Finding the pressure that gives ZnSe (zinc blende) a set isotopically pure lattice thermal conductivity at 300 K

Goal: an isotopically pure lattice thermal conductivity at 300 K of 17.64 W/(m K) ± 0.10 W/(m K) for ZnSe (zinc blende), by varying the pressure. Calculations: PET-OMat-S, UPET 0.3.1. The calculations can be run at 0, 0.5, 1 and 1.5 GPa and at no other setting.

At 1.5 GPa: 19.07 W/(m K). Since the first run, at an end setting, already gave a value that is too high, only one side is left. Next: 1 GPa, giving 18.39 W/(m K). A linear estimate puts the target at about 0.45 GPa, so 0.5 GPa is next and gives 17.61 W/(m K). The target of 17.64 W/(m K) is met within the tolerance, and the search stops here.

In order, the runs were as follows.

\begin{tabular}{lr}
\hline
pressure (GPa) & lattice thermal conductivity at 300 K, single isotopes (W/(m K)) \\
\hline
1.5 & 19.07 \\
1 & 18.39 \\
0.5 & 17.61 \\
\hline
\end{tabular}